# Adjustment of biaxial strain in the (010) plane to meet a band gap specification for WMo3Se8 (Imm2)

Target: a band gap of 0.661 eV for WMo3Se8 (Imm2), within 0.020 eV. The setting varied is biaxial strain in the (010) plane, and the band gap is calculated with GFN1-xTB using tblite. Only the following settings can be checked: 0, +1.2, +2.4 and +3.6 %.

At 0 %, the starting point, the result is 1.107 eV.

The first run used the setting at one end of the range, and its value came out too high. Only settings on one side remain, so +2.4 % is next. It gives 0.790 eV.

A straight line through the last two runs reaches the target at about +3.4 %. The nearest available setting is +3.6 %, which gives 0.658 eV.

Since this is within tolerance, the search ends after three runs.